Target: a density of 6.251 g/cm³ for SrRuO3 (I4/mcm), within 0.006 g/cm³, to be reached by adjusting the biaxial strain in the (110) plane. Runs use MACE-MPA-0 in MACE 0.3.16. The settings open to us are limited to 0, +0.5, +1 and +1.5 %.

At 0 % the result is 6.264 g/cm³. Current result too high, and stretching a crystal usually lowers its density, so the search moves to +0.5 %. Result: 6.234 g/cm³. No setting meets the target of 6.251 g/cm³. The results of 0 % and +0.5 %, neighbouring settings, lie on either side of it, but neither is within the tolerance. Closest is 0 %, with 6.264 g/cm³. A straight line between the two results reaches 6.251 g/cm³ at about +0.22 %.